### The pressure at which Al6CuIr (P-6m2) reaches a chosen mean nearest-neighbour distance

At which pressure does Al6CuIr (P-6m2) have a mean nearest-neighbour distance of 2.492 Å, within 0.002 Å? To find out, we run optB88-vdW calculations in CP2K 2026.2 at several settings. Calculations are available only at 0, 1.5, 3 and 6 GPa, so the answer has to be chosen from among these settings.

Starting at 0 GPa, the result is 2.515 Å.

We know that pressure usually brings the atoms closer together. With the value so far too high, this tells us to continue with 3 GPa, and that run yields 2.493 Å.

This is within the tolerance, so the search ends here after two runs.